## Which share of Bi replaced by Sb gives YBi2BrO4 (P4/mmm) the wanted band gap

At which share of Bi replaced by Sb does YBi2BrO4 (P4/mmm) have a band gap of 1.195 eV, within 0.030 eV? The calculations below, done with PBEsol in the unnamed code, answer this. Runs are possible only at 0, 25, 50, 75 and 100 %.

At 75 %, the first run gives 0.670 eV. Too low. One point does not tell which way to move, so the next run is at 50 % and gives 0.865 eV. The linear estimate from the last two runs is about 8 %. The closest setting available is 0 %, giving 1.211 eV. The result is within the tolerance. The search is finished after three runs.